The aim of this part was to find the biaxial strain in the (010) plane at which the mean nearest-neighbour distance of SiGe (Pmma) reached 2.4183 Å, within 0.0020 Å. To answer this, calculations were run with MACE-MPA-0 in MACE. Calculations could be done only for the settings 0, +1, +2 and +3 %, and no values between or beyond these were available.

At +3 %, the first calculation gave 2.4268 Å. At this point the value was too high. From physics, stretching a crystal usually moves its atoms apart. Following this, +1 % was run next and gave 2.4056 Å. A linear estimate based on the last two runs gave about +2.2 %. The run at the nearest available setting, +2 %, gave 2.4179 Å. This result was close enough to the target of 2.4183 Å, and the search was stopped after three runs.